The question is this. At which biaxial strain in the (0001) plane does the volume per atom of SrCuSb (P6_3/mmc) reach 25.65 Å³, within 0.04 Å³? Calculations with PBEsol in Quantum ESPRESSO 7.5 will answer it. The choice of setting is limited. A run can be made at 0, +1, +2 and +3 % only.

The search starts at 0 %, which gives 25.13 Å³.

The current value is too low. We recall that stretching a crystal usually gives it more volume. This points to +2 % as the next setting, and the calculation gives 25.66 Å³. This is within the tolerance. No further run is needed.